## How the share of Zn replaced by Mg sets the volume per atom of ZnSiN2 (Pna2_1)

For ZnSiN2 (Pna2_1), we look for the share of Zn replaced by Mg that brings the volume per atom to 10.28 Å³, allowing a tolerance of 0.02 Å³. Each run is a PET-MAD-S 1.6 calculation in UPET. The settings open to us are limited to 0, 25, 50, 75 and 100 %, so only these can be considered.

We start with 75 % and obtain 10.53 Å³.

That lies above the target. To see which direction helps, we add a run at 100 %, and obtain 10.61 Å³.

That took us further from the target, so we try 50 % instead, on the other side, and obtain 10.45 Å³.

The last step went the right way but not far enough, so we go further, to 25 %. This gives 10.36 Å³.

Fitting a straight line to the last two points, we expect the target at roughly 3 %. The closest available choice, 0 %, yields 10.28 Å³.

This is within the tolerance, so the search ends here.